Among 12 crystals of three elements, a band gap of 1.438 eV, within 0.100 eV, is sought. Each candidate is calculated in turn with G0W0@PBE in VASP. The structures used here were relaxed with PBEsol in advance.

The candidates and their known mean atomic mass are as follows.

```
candidate,mean atomic mass (u)
InBN2 (Pmn2_1),38
LaAlS3 (I-4m2),52
Ba2PI (R-3m),108
NaLi2Sb (Heusler),40
TiGeO4 (I-4m2),31
Al3GaO6 (R-3),25
LaScO3 (P-6m2),46
AlAgS2 (P3m1),50
Ti3SiO8 (C2/m),25
LaSF (P4/nmm),63
AlInSe2 (Pmn2_1),75
MgHgS2 (P6_3mc),72
```

The choice is guided by earlier results for crystals of three elements: a higher mean atomic mass usually comes with a smaller band gap.

LaSF is calculated first and gives 2.675 eV. The value lies above the target, so MgHgS2 is chosen for its higher mean atomic mass, 72 u. It yields 1.429 eV. This is within the tolerance, and the search stops at this crystal after two runs.